Finding a crystal with the right transverse speed of sound among crystals that contain selenium

We want to find, among 12 crystals that contain selenium, a crystal with a transverse speed of sound of 1.87 km/s, allowing 0.04 km/s either way. The transverse speed of sound is calculated for one candidate after another with PET-OMAD-S in UPET. Each candidate's mean atomic mass is known in advance and appears in the table.

| candidate | structure | mean atomic mass (u) |
|---|---|---|
| BeCd3Se2S2 | P3m1 | 71 |
| ZnCdSe2 | Cm | 84 |
| MgHgSe2 | P-4m2 | 96 |
| ZnCd2HgSe2S2 | R3m | 89 |
| Mg6Se5S | P-62m | 48 |
| Na8Se3O | Pm-3m | 36 |
| Cd2HgSeS2 | P3m1 | 95 |
| RbAu3Se2 | P-3m1 | 139 |
| NiSe2 | Pa-3 | 72 |
| In4Se3 | R-3m | 99 |
| LiBiSe2 | R-3m | 93 |
| MgPbTeSe | R3m | 110 |

A useful pattern from earlier results: among crystals that contain selenium, a higher mean atomic mass mostly comes with a lower transverse speed of sound. We will use this as a guide.

To begin, we take Mg6Se5S, which gives 2.94 km/s.

Too high. The next candidate should have a higher mean atomic mass, so we take In4Se3, at 99 u, and get 1.62 km/s.

From a linear estimate through the last two points, the target lay near a mean atomic mass of 89 u. The nearest candidate left was ZnCd2HgSe2S2, with 89 u. Its result was 1.74 km/s.

Too low. The next candidate should have a lower mean atomic mass, so we take ZnCdSe2, at 84 u, and get 1.89 km/s.

This is within the tolerance of the target, so this crystal is the one we were looking for.